Which of 11 crystals that contain zinc has an effective electron mass of 0.041 mₑ, within 0.007 mₑ? We calculate the effective electron mass with AM05 in SIESTA, one candidate at a time. The atomic positions and cell shapes had already been relaxed with PBEsol, not with the method used for these calculations.

The table below gives the band gap for each candidate, taken from earlier calculations.

```
candidate   structure  band gap (eV)
ZnGa6SiN8       P-42m          1.830
Zn4TeSe2S        P3m1          0.491
MgZn7O8          Amm2          1.135
ZnCdHgTe3        Imm2          0.454
Zn5Te2Se2S        R3m          0.615
Zn2GeSn2O8       C2/m          1.550
MgZn3O4          P3m1          1.290
ZnCdHgS3         Imm2          0.885
MgZnAl4O8       F-43m          4.550
Zn7CdO8          Amm2          0.632
Zn2SeS           P3m1          1.750
```

We can use a trend from earlier results for crystals that contain zinc: those with a larger band gap mostly show a larger effective electron mass.

First, MgZnAl4O8 is calculated, with a result of 0.358 mₑ. The result lies above the target, so we pick ZnCdHgTe3, whose band gap of 0.454 eV is smaller. Its result is 0.039 mₑ. This matches the target of 0.041 mₑ within the tolerance, so this crystal is the one we were looking for, found after two runs.